Hf3Se2S4 (single layer): choice of biaxial strain in its plane for a target minimum direct gap

For Hf3Se2S4 (single layer), the biaxial strain in its plane is varied until the minimum direct gap comes within 0.020 eV of 1.935 eV. All runs use HSE06@PBE in GPAW 26.7.0. The geometries used here come from an earlier relaxation with r2SCAN. The choice of setting is limited to -1.5, -0.75, 0, +0.75 and +1.5 %.

At 0 %, the first result is 2.029 eV. This is too high. One run does not show which way to go, so a second run is made at +0.75 %. It gives 2.122 eV. The last two points, joined by a straight line, meet the target at about -0.76 %. The closest setting on offer is -0.75 %. There the value is 1.932 eV. The result meets the target within the tolerance. No further runs are needed.

Each run from the text above appears in the following table. Rows follow the order of the runs.

\begin{tabular}{lr}
\hline
strain (\%) & minimum direct gap (eV) \\
\hline
0 & 2.029 \\
0.75 & 2.122 \\
-0.75 & 1.932 \\
\hline
\end{tabular}